For GaN (wurtzite), the density is to reach 6.116 g/cm³, within 0.006 g/cm³. The strain along [0001] under uniaxial stress needed for this is found with Stillinger-Weber calculations in LAMMPS. The calculations cover only the settings -2, -1, 0, +1 and +2 %.

The first setting is +1 %. It gives 6.024 g/cm³. So far the value is too low. It is known that stretching a crystal usually lowers its density. The search therefore moves to -1 %, which gives 6.084 g/cm³. By a linear estimate from the last two runs, the target lies at about -2.1 %. The next run is at -2 %, the closest setting. It gives 6.115 g/cm³. This lies close enough to the target of 6.116 g/cm³. The search stops after three runs.

Every run described so far appears in the table below, in the order in which it was done.

| strain (%) | density (g/cm³) |
|---|---|
| 1 | 6.024 |
| -1 | 6.084 |
| -2 | 6.115 |